A target density among crystals that contain aluminium

This record follows a search through 8 crystals that contain aluminium for a density of 5.420 g/cm³, within 0.200 g/cm³. Each candidate is calculated in turn with MACE-MPA-0, using MACE 0.3.16. The following table lists the known mean atomic mass of each candidate.

```json
[
  {"candidate": "Ti3AlRu4", "structure": "Im-3m", "mean atomic mass (u)": 72},
  {"candidate": "ScNb2AlO8", "structure": "C222", "mean atomic mass (u)": 32},
  {"candidate": "ZrAlWC", "structure": "P6_3mc", "mean atomic mass (u)": 79},
  {"candidate": "Nb3Al3C4", "structure": "P3m1", "mean atomic mass (u)": 41},
  {"candidate": "TiAl4Co2Mo", "structure": "Pmm2", "mean atomic mass (u)": 46},
  {"candidate": "LiAlAs2O7", "structure": "C2", "mean atomic mass (u)": 27},
  {"candidate": "Sc2TaVAl2As2", "structure": "Pm", "mean atomic mass (u)": 66},
  {"candidate": "Al4AsP3O16", "structure": "I-4", "mean atomic mass (u)": 22}
]
```

In earlier results for crystals that contain aluminium, the density was mostly higher when the mean atomic mass was higher. The next candidate is chosen with this in mind.

1. For the first candidate, ZrAlWC, the density comes out as 8.761 g/cm³.
2. Since the result exceeds the target, the next choice is TiAl4Co2Mo, whose mean atomic mass of 46 u is lower. It yields 5.436 g/cm³.

This crystal is the one the search was for. It took two runs to find it.